Among 11 crystals that contain mercury, we look for one with a density of 5.88 g/cm³ ± 0.20 g/cm³. Candidates are calculated one by one with PBEsol in Quantum ESPRESSO. The mean atomic mass of each candidate is known in advance and given below.

```
candidate    structure  mean atomic mass (u)
Cd3Hg3Se2S4         Cm                102.10
Hg5TeSeS3          R3m                130.57
HgPbS2           P-4m2                117.98
HgN2              C2/m                 76.20
ZnHgSnSe2S2         C2                 86.68
HgAs2           I4_122                116.81
BeHgS2            P3m1                 68.43
Hg3PbTe3Se      P4/mmm                158.84
NiHg3         P6_3/mmc                165.12
Hf2ZnHgO6          R-3                 71.89
CuAgHgGeSe4       Ama2                 95.06
```

Earlier calculations on crystals that contain mercury show mean atomic masses and densities rising mostly together: a higher mean atomic mass tends to come with a higher density. The search relies on this.

Hg3PbTe3Se is calculated first and gives 9.56 g/cm³. The result lies above the target. A crystal with a lower mean atomic mass comes next, HgAs2 (116.81 u), and gives 7.68 g/cm³. Drawing a straight line through the last two points gives a mean atomic mass of about 76.57 u for the target. HgN2, with 76.20 u, is the nearest remaining candidate and gives 5.05 g/cm³. By a linear estimate, the target corresponds to a mean atomic mass of about 89.02 u. The next candidate is ZnHgSnSe2S2, nearest at 86.68 u, which gives 5.71 g/cm³. That matches the target of 5.88 g/cm³, and the search among the crystals stops here.